### Finding the share of As replaced by Sb that gives CdSiAs2 (I-42d) a target volume per atom

The question is at which share of As replaced by Sb the volume per atom of CdSiAs2 (I-42d) reaches 26.165 Å³, within 0.300 Å³. This is answered by calculations with SevenNet-l3i5 in SevenNet 0.13.0. Calculations can be carried out at 0, 25, 50, 75 and 100 % only.

Starting at 100 %, the result is 31.373 Å³. A result that is too high at the edge of the range leaves only one direction open. Accordingly, 75 % was chosen next, giving 29.627 Å³. A linear estimate from the last two runs puts the target at about 25 %. The closest setting available, 25 %, was used and gives 26.327 Å³. This falls within the tolerance, so the search is complete after three runs.

Each of the runs discussed above is collected in the table that follows, ordered as they were run.

```
share replaced (%),volume per atom (Å³)
100,31.373
75,29.627
25,26.327
```